**Finding the biaxial strain in the (001) plane that gives Zn3Hg2Te5 (I-4m2) a chosen volume per atom**

The biaxial strain in the (001) plane is varied until the volume per atom of Zn3Hg2Te5 (I-4m2), calculated with r2SCAN in VASP 6.6.1, lies within 0.08 Å³ of 31.88 Å³. Calculations are available only at -3, -1.5, 0, +1.5 and +3 %.

The first run, at 0 %, gives 31.22 Å³.

So far the result is too low, and stretching a crystal usually gives it more volume. The search therefore continues with +3 %, giving 31.90 Å³.

This is within the tolerance, so the search ends after two runs.